Selecting from point defects in crystals that contain sulfur on the basis of change in volume per atom

This study searches 15 point defects in crystals that contain sulfur for a change in volume per atom of −0.883 % within 0.200 %. Each candidate is evaluated in turn with PBEsol as implemented in the unnamed code. The distance to the site's neighbours of each candidate, known from earlier calculations, is listed below.

```
candidate   crystal structure                                                             defect  mean distance to neighbours (Å)
InCdSbS                   R3m                                         Ag-doped, cell of 28 atoms                             2.63
Sb4SeS5                P2_1/m                                         As-doped, cell of 40 atoms                             2.70
Zn6TeSe3S2                 P2                                          P-doped, cell of 24 atoms                             2.33
Pb2SeS                 P4/mmm                                                              25% I                             3.18
GaInS3                    R3c                                         Pb-doped, cell of 40 atoms                             2.73
Ge3TeSeS                 P3m1                                         Bi-doped, cell of 24 atoms                             2.77
AlAgHg2S4               I-42m                                         Cd-doped, cell of 40 atoms                             2.55
InCd2AgS4               I-42m                                         Ti-doped, cell of 40 atoms                             2.33
MgZnCd2S4                P3m1                                         Mn-doped, cell of 32 atoms                             2.42
Zn3HgS4                    Pm  As-doped, +2% biaxial strain in the (010) plane, cell of 32 atoms                             2.40
ZnAg2SiS4                  Pc                                         In-doped, cell of 32 atoms                             2.62
Zn6Te3SeS2               P31m                                         Al-doped, cell of 36 atoms                             2.49
SnPb5Se2S4                 Cm                                         Bi-doped, cell of 36 atoms                             2.89
CuCSN                     R3m                                          B-doped, cell of 52 atoms                             1.27
Zn4SeS3                   R3m                                         Cu-doped, cell of 32 atoms                             2.28
```

In the case of point defects in crystals that contain sulfur, earlier work shows that a larger distance to the site's neighbours is largely associated with a larger change in volume per atom, and the search is steered accordingly.

We begin with As-doped Zn3HgS4, for which the change in volume per atom is −0.043 %.

With the value too high, a smaller distance to the site's neighbours is sought, and Cu-doped Zn4SeS3 (2.28 Å) is selected. It returns −0.845 %.

As this matches the target within the tolerance, the crystal sought has been found and the search terminates.